We searched for the share of Hf replaced by Zr that brought the density of Hf3Se2S4 (C2/m) to 5.252 g/cm³, within 0.100 g/cm³, using PET-OMat-S+D3(BJ) calculations performed with UPET. The grid of settings comprised 0, 33.3, 66.7 and 100 % only.

A first calculation was made at 100 % and gave 4.545 g/cm³. The starting run was made at the end of the available range, and its value was too low. Only settings on one side were left, and 33.3 % was tried next. It gave 5.991 g/cm³. According to a linear estimate based on the last two runs, the target lay at about 67 %. The next run was therefore made at 66.7 %, giving 5.269 g/cm³. The result met the target of 5.252 g/cm³ within the tolerance, so no further runs were made.

Each calculation reported in this section appears in the table below, in the order in which it was run.

| share replaced (%) | density (g/cm³) |
|---|---|
| 100 | 4.545 |
| 33.3 | 5.991 |
| 66.7 | 5.269 |